**Which strain along [100] under uniaxial stress brings the density of TaP (I4_1md) to a set value?**

For TaP (I4_1md), find the strain along [100] under uniaxial stress that gives a density of 11.447 g/cm³, to within 0.008 g/cm³. You compute each setting with PET-OMAD-S in UPET. You can run the calculation only at -4.5, -3, -1.5 and 0 %.

A first calculation at 0 % gives 11.390 g/cm³.

So far the result is too low. We know that stretching a crystal usually lowers its density. This tells us which side to search, and the next run uses -1.5 %, which gives 11.442 g/cm³.

The value is within the tolerance, and the search ends after two runs.